The aim is to find the strain along [001] under uniaxial stress that gives Si5SnC6 (Cm) a volume per atom of 11.625 Å³, to within 0.010 Å³. We run calculations with GFN1-xTB in tblite 0.8.0 to find it. The runs are limited to -0.75, 0, +0.75 and +1.5 %.

We begin with a run at 0 %. It gives 11.590 Å³. It is known that stretching a crystal usually gives it more volume. The current value is too low, so the next setting was +0.75 %. This run gave 11.649 Å³. 0 % and +0.75 % are neighbouring settings. Their results enclose the target of 11.625 Å³. Still, both miss the tolerance. The nearer result is for +0.75 %, at 11.649 Å³. A straight line between them meets the target at about +0.44 %.